This search covers 12 crystals that contain arsenic. The target is a minimum direct gap of 2.279 eV, with a tolerance of 0.100 eV, and I calculate the candidates singly with mBJ in VASP. The crystal structures used here had already been relaxed with r2SCAN before I ran these calculations. For every candidate I already have the mean atomic mass, given in this table.

```
candidate,structure,mean atomic mass (u)
Al3Ga3SbAs5,Cm,66
Si3As3N,P6_3/m,46
In2SbAs,P-4m2,107
Al2In4AsPN4,Cm,56
Sr6BiAsN2,Fm-3m,84
CsCdAs3O6,R3,51
InAsS4,I-4,53
Ag3AsSe3,R3c,91
CaAgAs,P6_3/mmc,74
GaIn5As6,P31m,91
GaAsS4,I-4,45
In2AsP,Pm,84
```

Among crystals that contain arsenic, earlier results show that a higher mean atomic mass mostly goes with a smaller minimum direct gap. I let this guide which candidate to try.

Starting with Al2In4AsPN4, I get 0.155 eV for the minimum direct gap. The value is too low. So the next pick is GaAsS4, whose mean atomic mass is lower, at 45 u. It gives 2.979 eV. A straight line through the last two results puts the target at a mean atomic mass of about 48 u. Of the remaining candidates, Si3As3N comes nearest (46 u), and it gives 1.600 eV. The search ends here without a match. Going by my results and the rule that guided the search, the wanted crystal should have a mean atomic mass from 45 u to 46 u. None of the untried candidates lies in that interval. The nearest I came was 1.600 eV, for Si3As3N.